Finding the thickness of a film with (11-20) faces for a target mean nearest-neighbour distance in Zn2TeSe (P3m1)

Target: a mean nearest-neighbour distance of 2.454 Å ± 0.002 Å for Zn2TeSe (P3m1), by adjusting the thickness of a film with (11-20) faces. Calculations: PBEsol, Quantum ESPRESSO 7.5. Runs are only possible at the settings 4.1, 6.2, 8.3 and 10.3 Å.

We start at 4.1 Å and obtain 2.418 Å. 6.2 Å is tried next and gives 2.443 Å. It was the only direction left, because the first run used an extreme setting and its value was too low.

The change was in the right direction but too small. A run at 10.3 Å yields 2.454 Å. That is close enough to the target of 2.454 Å, and no further runs are needed.